## Pressure needed for a chosen lattice parameter a in CaF2 (fluorite)

At which pressure does the lattice parameter a of CaF2 (fluorite) reach 5.3827 Å, within 0.0070 Å? Calculations with PBEsol in GPAW 26.7.0 are used to find out. Runs can be done only at 0, 2, 4 and 8 GPa, and at no other settings.

First up is 0 GPa, giving 5.4253 Å. 4 GPa comes next, because the value is too high and pressure usually shortens the lattice parameters. This run gives 5.3498 Å. Drawing a straight line through the last two results puts the target near 2.3 GPa. We run the nearest available setting, 2 GPa, and get 5.3857 Å. Close enough to 5.3827 Å, so no further runs are needed.